**Selecting among crystals of space group P2/m by shear modulus**

Which of 9 crystals of space group P2/m has a shear modulus of 25.8 GPa, within 0.5 GPa? The shear modulus is determined for one candidate at a time with MACE using MACE-MPA-0+D3(BJ). The table below lists the formation energy of each candidate, taken from earlier calculations.

<table>
<tr><th>candidate</th><th>formation energy (eV/atom)</th></tr>
<tr><td>InCuI2Br2</td><td>-0.7390</td></tr>
<tr><td>HfPtS4</td><td>-0.9695</td></tr>
<tr><td>ZrPtS4</td><td>-0.9211</td></tr>
<tr><td>Sb4Te3S3</td><td>-0.2154</td></tr>
<tr><td>Bi4TeSe2S3</td><td>-0.3928</td></tr>
<tr><td>Mg4GeSnO8</td><td>-2.4933</td></tr>
<tr><td>HfSnSe2S2</td><td>-0.9521</td></tr>
<tr><td>GeSn3Se8</td><td>-0.3510</td></tr>
<tr><td>TiPtS4</td><td>-0.8346</td></tr>
</table>

For crystals of space group P2/m, earlier results show that the formation energy and the shear modulus mostly move in opposite directions, with a higher formation energy usually coinciding with a lower shear modulus, and the search made use of this.

Calculated first, ZrPtS4 has a shear modulus of 21.5 GPa. Too low a result leads next to HfPtS4, whose formation energy of -0.9695 eV/atom is lower, and the calculation gives 23.0 GPa. As the result falls short of the target, the search turns to a crystal with a lower formation energy, namely Mg4GeSnO8 (-2.4933 eV/atom), and obtains 90.1 GPa. After three runs, the search ends without a match. Both the accumulated results and the selection rule point to a formation energy between -2.4933 eV/atom and -0.9695 eV/atom for the sought crystal, but no remaining candidate lies in this range, and the nearest result, 23.0 GPa, belongs to HfPtS4.